## Setting the ionisation energy of ScFeCl6 (single layer) by varying the biaxial strain in its plane

The task is to find the biaxial strain in its plane at which ScFeCl6 (single layer) has an ionisation energy of 7.572 eV, to within 0.004 eV. Each run uses PBE in CP2K. Runs can only be done at -1, 0, +1 and +2 %. Nothing in between is available.

At +2 %, the first calculation yields 7.600 eV.

With the first run at an extreme setting giving too high a value, there was only one way to go, and +1 % was run next, giving 7.574 eV.

The target of 7.572 eV is met within the tolerance, and the search finishes after two runs.